Finding the share of Al replaced by In that gives Al2O3 (R-3c) the transverse speed of sound we want

The question here is simple: which share of Al replaced by In gives Al2O3 (R-3c) a transverse speed of sound of 3.09 km/s, to within 0.20 km/s? We answer it step by step with MACE-MPA-0 calculations in MACE. We are limited to a fixed set of settings here, namely 0, 25, 50, 75 and 100 %, so no other values can be chosen.

We begin at 75 %, which gives 3.40 km/s. Since the result is too high and one point tells us nothing about the direction, we add a run at 25 %. This gives 4.67 km/s. That was the wrong direction, so the next run is at 100 %, on the opposite side. The result is 2.98 km/s. This is near enough to 3.09 km/s, so we stop after three runs.

The runs discussed above are collected in the table below, in the order in which they were carried out.

| share replaced (%) | transverse speed of sound (km/s) |
|---|---|
| 75 | 3.40 |
| 25 | 4.67 |
| 100 | 2.98 |